## Search over pressure for a target lattice parameter c in WMoS4 (P-6m2)

For WMoS4 (P-6m2), we look for the pressure that gives a lattice parameter c of 11.912 Å within 0.010 Å, using PBE+D3(BJ) calculations in VASP. The setup permits runs at 0, 0.5, 1 and 1.5 GPa. No intermediate or further settings enter the calculation.

The first run, at 0.5 GPa, gives 12.021 Å. The current value is too high. Since pressure usually shortens the lattice parameters, the search moves to 1 GPa, which gives 11.951 Å. A linear estimate from the last two runs places the target near 1.28 GPa. We run at 1.5 GPa, the closest setting available, and obtain 11.888 Å. Between the adjacent settings 1 GPa and 1.5 GPa the result passes the target of 11.912 Å, but neither value is close enough. The best available is 1.5 GPa, which gives 11.888 Å. A linear estimate puts the target at about 1.31 GPa.